The question was which biaxial strain in the (0001) plane brings the band gap of CaH2O2 (P-3m1) to 4.18 eV, give or take 0.02 eV. I answered it with PBE+D3(BJ) runs in VASP. We can only run it at 0, +1.5, +3 and +4.5 %.

The starting point was +3 %, which gave 4.07 eV. That is too low. One run doesn't tell which way to go, so I ran a second one at 0 %. It gave 4.31 eV. A linear estimate from the last two runs puts the target near +1.6 %. I used +1.5 %, the closest setting available. The result was 4.19 eV. This lies within the tolerance of the target. The search took three runs.